Which biaxial strain in the (0001) plane gives K3Sb2Cl9 (P321) an effective hole mass of 0.833 mₑ, within 0.004 mₑ, is determined here by calculations with optB88-vdW in CP2K. Before these calculations, the structures were relaxed with another method, r2SCAN. Runs could be performed at -3, -1.5, 0, +1.5 and +3 % and at no other settings.

At 0 %, the first run yields 0.865 mₑ.

The value exceeds the target, and with only one run the direction is unknown. A second run at -3 % gives 0.967 mₑ.

The last two runs, joined by a straight line, point to about +0.9 %. The closest available setting, +1.5 %, gives 0.842 mₑ.

Further along, at +3 %, the value becomes 0.833 mₑ, the previous step having been too short.

The target is reached at +3 %, which gives 0.833 mₑ.